The task is to find the pressure that puts the volume per atom of Te2SO9 (Cmmm) at 12.104 Å³, with a tolerance of 0.080 Å³. We calculate with PBE, using the unnamed code. The available settings are 0, 4, 8 and 16 GPa. There are no runs at any other setting.

We start at 4 GPa. That gives 13.120 Å³. Current value: too high. The physics says that pressure lowers the volume per atom, so the next setting is 16 GPa, and it yields 12.095 Å³.

This lies within the tolerance of the target, and the search is done. Interpolated between the runs, the setting for exactly 12.104 Å³ is about 15.89 GPa.